# The volume per atom of Cu12Sn3Sb (Pmm2) as a function of biaxial strain in the (001) plane

At which biaxial strain in the (001) plane does Cu12Sn3Sb (Pmm2) reach a volume per atom of 14.54 Å³, within 0.01 Å³? We answer this with PET-OMat-S calculations in UPET. Any run has to use one of -1.5, -0.75, 0, +0.75 and +1.5 %.

The first run, at 0 %, gives 14.60 Å³.

It is known that stretching a crystal usually gives it more volume. As the current value is too high, the search moves to -1.5 % and obtains 14.50 Å³.

A straight line through the last two runs reaches the target at about -0.90 %. The nearest available setting is -0.75 %, which gives 14.55 Å³.

This lies within the tolerance of the target, so the search ends after three runs.